### Finding the biaxial strain in the (0001) plane that gives GaAlN2 (P3m1) the wanted minimum direct gap

For GaAlN2 (P3m1), we search for the biaxial strain in the (0001) plane that gives a minimum direct gap of 4.122 eV, within 0.007 eV. Each run uses HSE06@PBE in GPAW. All structures come from a prior relaxation with PBE. We can run the calculations only at -2.4, -1.6, -0.8 and 0 %.

At 0 %, the first calculation yields 3.986 eV.
We begin at the edge of the range and get a value that is too low. This leaves one direction open, so we continue with −1.6 % and obtain 4.090 eV.
The linear estimate from the last two runs points to about −2.09 %, so we run the nearest setting, −2.4 %, and get 4.121 eV.
The result falls within the tolerance, and we stop after three runs.